We search 12 crystals that contain germanium for one with a minimum direct gap of 0.818 eV (to within 0.090 eV), calculating candidates one by one with rVV10 in VASP.

From earlier calculations, the candidates have the following values of formation energy.

| candidate | structure | formation energy (eV/atom) |
|---|---|---|
| Si2GeO6 | C2 | -2.4693 |
| MgGeO2 | P4/nmm | -1.8859 |
| HfGeN2 | R3m | -0.5500 |
| InGeSb3S7 | P3m1 | -0.4233 |
| Ge2Pb2TeSe2S | Pm | -0.3276 |
| GeSb2Se4 | R3m | -0.2492 |
| GeTe | R3m | -0.1255 |
| MgGe2Br6 | P-3m1 | -1.1730 |
| SiGeSn2O8 | I-4m2 | -1.9138 |
| InGe2SbS5 | P3m1 | -0.4490 |
| GeSb2Te4 | R-3m | -0.1181 |
| Ti2SiGeO8 | I-4m2 | -2.6596 |

Earlier results for crystals that contain germanium show that those with a higher formation energy mostly have a smaller minimum direct gap, which guides our choice among them.

The first candidate is GeSb2Te4, with a minimum direct gap of 0.276 eV. Since the value falls short, we try InGe2SbS5, whose formation energy is lower at -0.4490 eV/atom. It gives 0.773 eV. The search ends here, since this crystal is the one that matches 0.818 eV.